**Screening crystals that contain indium for a target volume per atom**

The question here is which of 13 crystals that contain indium has a volume per atom of 15.310 Å³, to within 0.700 Å³. I calculated the volume per atom of the candidates one after another with PBE, using GPAW.

For all candidates the mean atomic mass is available beforehand. I list it in the following table.

```
candidate   structure  mean atomic mass (u)
Li4InCuSn2       R-3m                  55.4
In2CuAu         P-3m1                 122.5
MnInNiSn        F-43m                  86.8
Mn2In8CuAg       P422                 100.0
In6GeS          P-6m2                  99.2
InGe2BiP4         I-4                  74.1
AlIn2N3         P-3m1                  49.8
AlGaInAs3        P3m1                  72.7
GaInS3       P6_3/mmc                  56.1
TaInC2         P6_3mc                  79.9
Ti3InN          Pm-3m                  54.5
Sr2GaIn2Pb       P3m1                 113.6
Y2InSn5        I4/mmm                 110.8
```

For crystals that contain indium, previous results indicate that the volume per atom is mostly larger when the mean atomic mass is higher. This guided my selection.

The first candidate was In2CuAu, for which I obtained a volume per atom of 21.222 Å³. That is too high. Moving to a lower mean atomic mass, I calculated In6GeS, whose mean atomic mass is 99.2 u, and found 31.430 Å³. With In6GeS, the value went the wrong way, despite the rule of thumb. I conclude that the mean atomic mass is not all that counts, and I continued with the remaining candidates. Since the result is above the target, the next candidate was AlIn2N3, with a lower mean atomic mass of 49.8 u. This gave 11.443 Å³. Drawing a straight line through the two most recent points, I expect the target at a mean atomic mass of roughly 59.4 u. I therefore calculated GaInS3, whose mean atomic mass of 56.1 u is the closest left, and obtained 21.917 Å³. A straight line through the last two results puts the target at a mean atomic mass of about 52.1 u. Of the remaining candidates, Ti3InN comes closest, at 54.5 u, and it gave 14.825 Å³. With this result inside the tolerance, I identified this crystal as the one sought.